## A search among crystals of space group R3m for a given effective hole mass

Which of 9 crystals of space group R3m has an effective hole mass of 1.97 mₑ, within 0.07 mₑ? The effective hole mass is calculated for one candidate at a time with r2SCAN+D3(BJ)-ATM in the unnamed code.

Earlier calculations provide the band gap of every candidate. The table shows them.

```
candidate    band gap (eV)
MoTeSe               0.862
K4CdAsP              1.106
Al2GaIn2As5          0.680
YSc2In2N5            1.592
Al2GaIn2N5           1.104
Sc2AlIn2N5           2.186
KClO3                5.465
KLiNb2O6             2.991
ZnAlPS               2.544
```

Among crystals of space group R3m, those with a larger band gap mostly have a larger effective hole mass. Earlier results show this. The search uses it.

The search starts with Sc2AlIn2N5. The result is 0.57 mₑ. That is too low. The next candidate has a larger band gap. It is KClO3, at 5.465 eV, and it gives 2.37 mₑ. That is too high. The next candidate has a smaller band gap. It is KLiNb2O6, at 2.991 eV, and it gives 1.59 mₑ. After three runs, the search stops here. The wanted crystal should have a band gap from 2.991 eV to 5.465 eV. This follows from the results so far and the search rule. No remaining candidate lies in that window. The closest result was for KLiNb2O6, with 1.59 mₑ.